For Al5Ni2 (I4/mmm), the aim is a volume per atom of 13.45 Å³, within 0.01 Å³, and the strain along [110] under uniaxial stress needed for it is sought through calculations with LDA in VASP. Runs could be performed at -1.2, 0, +1.2 and +2.4 % and at no other settings.

The search begins at 0 %, which gives 13.41 Å³. The value so far was too low. Since stretching a crystal usually gives it more volume, the next run moved to +2.4 %, which gave 13.56 Å³.

Drawing a straight line through the last two results puts the target near +0.6 %, so the next run is at +1.2 %, the closest setting available. It gives 13.47 Å³. In the end, none of the available settings is suitable. The target of 13.45 Å³ sits between the results of 0 % and +1.2 %, neither of which is close enough. The best available is +1.2 %, at 13.47 Å³, while linear interpolation points to about +0.8 %.